For Ca4ZnO5 (I4/mmm), the question is which strain along [001] under uniaxial stress gives a mean nearest-neighbour distance of 2.2558 Å, within 0.0020 Å. Calculations with rigid-ion Morse, run in LAMMPS, are used to answer it. Calculations are available only at the following settings: -0.8, 0, +0.8 and +1.6 %.

The search starts at 0 %, and the value there is 2.2681 Å.

Because stretching a crystal usually moves its atoms apart, a result that is too high tells us which side to search on. The next run uses −0.8 % and gives 2.2549 Å.

This meets the target within the tolerance, and the search stops after two runs.